# Tuning the transverse strain of SrCu2O2 (I4_1/amd) by strain along [001] under uniaxial stress

Question: at which strain along [001] under uniaxial stress does the transverse strain of SrCu2O2 (I4_1/amd) reach 0.5 %, within 0.1 %? The answer is obtained from PBEsol calculations in the unnamed plane-wave code. Calculations are available only at -2, -1, +1 and +2 %.

At -2 %, the calculation yields 1.1 %.

The result is too high. The next setting, +1 %, was taken on the side indicated by the fact that a crystal that is stretched in one direction usually shrinks across it. It gave -0.5 %.

A straight line through the last two results puts the target near -0.9 %. At -1 %, the nearest setting available, the value is 0.5 %.

This meets the target within the tolerance. No further runs were made.

The following table lists all runs, ordered by time of execution.

| strain (%) | transverse strain (%) |
|---|---|
| -2 | 1.1 |
| 1 | -0.5 |
| -1 | 0.5 |